This search looks among 16 crystals that contain niobium for one whose density of states near the Fermi level equals 0.557 states/eV per atom, within 0.030 states/eV per atom. Candidates are calculated one after the other with LDA in Quantum ESPRESSO.

The table below lists the volume per atom of each candidate, taken from earlier calculations.

```
candidate          volume per atom (Å³)
NbS2 (R3m)                         18.1
Zr2HfNbN4 (P-6m2)                  11.1
TaNbC2 (R-3m)                      10.8
NbNi3 (I4/mmm)                     11.6
NbS2 (R-3m)                        18.5
TaNbVN3 (P3m1)                      9.8
TaNbN (P3m1)                       13.1
Nb2Se5 (I4/mmm)                    38.2
Zr2TaNbN4 (P-6m2)                  10.8
NbW3 (P4/mmm)                      15.8
ScNbSe4 (P-6m2)                    21.5
NbS2 (CdI2 type)                   17.7
TaNbCN (R3m)                       10.6
Hf4Nb3 (Imm2)                      19.2
TiNbSi4 (F222)                     13.8
NbMo3 (Cmmm)                       15.5
```

Earlier results for crystals that contain niobium show that those with a larger volume per atom mostly have a higher density of states near the Fermi level. The next candidate is chosen with this in mind.

The first candidate is TiNbSi4, with a calculated density of states near the Fermi level of 0.256 states/eV per atom. Since the value is too low, a candidate with a larger volume per atom is chosen next. This is Hf4Nb3, whose volume per atom is 19.2 Å³, and its result is 1.323 states/eV per atom. By a straight line through the two latest results, the target lies near a volume per atom of 15.3 Å³. So next is NbMo3, at 15.5 Å³: 0.497 states/eV per atom. The last two results, joined by a straight line, meet the target at a volume per atom of about 15.8 Å³. Of the remaining crystals, NbW3 (15.8 Å³) is closest. It gives 0.379 states/eV per atom. The value for NbW3 went in the wrong direction, despite what the volume per atom suggested. The volume per atom alone does not fix the result, so the search carries on. Because the value is too low, the search turns to NbS2 (R-3m), which has a larger volume per atom (18.5 Å³). The calculation gives 0.546 states/eV per atom. The search is complete after five runs, because this crystal matches the target within the tolerance.